Screening films that contain aluminium for a given electron affinity

Using PBE+D3(BJ) in GPAW 26.7.0, the electron affinity is calculated for candidates from a set of 12 films that contain aluminium, one after another, until one reaches 5.031 eV within 0.070 eV. The atomic positions and cell shapes were optimized in advance with another method, PBEsol. Values of the band gap for the candidates are known from earlier calculations and are collected below.

| candidate | crystal structure | film | band gap (eV) |
|---|---|---|---|
| AlGaSbP(11-20) | P3m1 | 6.1 Å | 0.4 |
| Al2GaAs2P(11-20) | P3m1 | 5.9 Å | 0.3 |
| Al3GaO6(11-20) | R-3 | 9.7 Å | 3.1 |
| AlGa2Sb3(100) | Imm2 | 8.7 Å | 0.6 |
| Al3GaP4(010) | Cm | 5.8 Å | 1.2 |
| AlCuTe2(110) | I-42d | 8.5 Å | 0.9 |
| Al4AsP3(010) | Cm | 9.8 Å | 0.9 |
| Al2PN(11-20) | R3m | 3.4 Å | 2.8 |
| Al5AsP4(100) | I-4 | 17.4 Å | 0.5 |
| Li3AlGa2O6(010) | C2/m | 4.3 Å | 2.1 |
| Al3Sb2As(11-20) | P3m1 | 10.6 Å | 0.6 |
| Al2O3(0001) | R-3c | 13.0 Å | 4.9 |

Earlier results for films that contain aluminium indicate that the band gap and the electron affinity mostly move in opposite directions. Candidates with a larger band gap are therefore expected to have a smaller electron affinity. Starting with AlCuTe2(110), the search obtains an electron affinity of 4.140 eV. Since the result is below the target, a crystal with a smaller band gap is chosen next. This is Al2GaAs2P(11-20), whose band gap is 0.3 eV, and its result is 5.016 eV. This is close enough to the target of 5.031 eV, and the search among the crystals ends here.